We are looking for a crystal among 11 point defects in crystals that contain silicon whose maximum gap near the Fermi level is 1.6 eV, to within 0.1 eV. Each candidate is calculated with GFN1-xTB in tblite, one after the other. Earlier calculations already give the change in volume per atom for every candidate. These values are collected here.

```json
[
  {"candidate": "Si3Ge2", "crystal structure": "R-3m", "defect": "Sb-doped, cell of 30 atoms", "change in volume (%)": 0.706},
  {"candidate": "Si7Ge", "crystal structure": "R3m", "defect": "As-doped, +1% biaxial strain in the (0001) plane, cell of 32 atoms", "change in volume (%)": -0.063},
  {"candidate": "Si3GeC4", "crystal structure": "P-43m", "defect": "Sb-doped, cell of 32 atoms", "change in volume (%)": 0.744},
  {"candidate": "SiGe2C3", "crystal structure": "Cm", "defect": "In-doped, cell of 36 atoms", "change in volume (%)": 0.564},
  {"candidate": "Si7Ge8Sn", "crystal structure": "Cm", "defect": "Al-doped, cell of 32 atoms", "change in volume (%)": 0.395},
  {"candidate": "Si3N4", "crystal structure": "I-43d", "defect": "Se-doped, cell of 28 atoms", "change in volume (%)": 5.271},
  {"candidate": "Si7SnC8", "crystal structure": "R3m", "defect": "4.76% Ga", "change in volume (%)": 0.751},
  {"candidate": "Si4SnC5", "crystal structure": "I-4", "defect": "P-doped, cell of 40 atoms", "change in volume (%)": 2.741},
  {"candidate": "SiC", "crystal structure": "wurtzite", "defect": "As-doped, +1.5% biaxial strain in the (0001) plane, cell of 36 atoms", "change in volume (%)": 1.825},
  {"candidate": "Si3Ge6Sn", "crystal structure": "Cm", "defect": "As-doped, cell of 30 atoms", "change in volume (%)": -0.117},
  {"candidate": "SiGe", "crystal structure": "I-4m2", "defect": "C-doped, −0.8% biaxial strain in the (001) plane, cell of 30 atoms", "change in volume (%)": -2.765}
]
```

A useful guide comes from earlier results for point defects in crystals that contain silicon: where the change in volume per atom is larger, the maximum gap near the Fermi level is mostly larger as well.

The search begins with Se-doped Si3N4, with a maximum gap near the Fermi level of 2.4 eV. Too high. We therefore moved to a smaller change in volume per atom and took P-doped Si4SnC5, with 2.741 %. It yields 1.9 eV. From a linear estimate through the last two points, the target corresponds to a change in volume per atom near 1.223 %. The closest candidate left is Si7SnC8 with 4.76% Ga, at 0.751 %, which yields 1.6 eV. This crystal meets the target within the tolerance, so no further candidates were needed after three runs.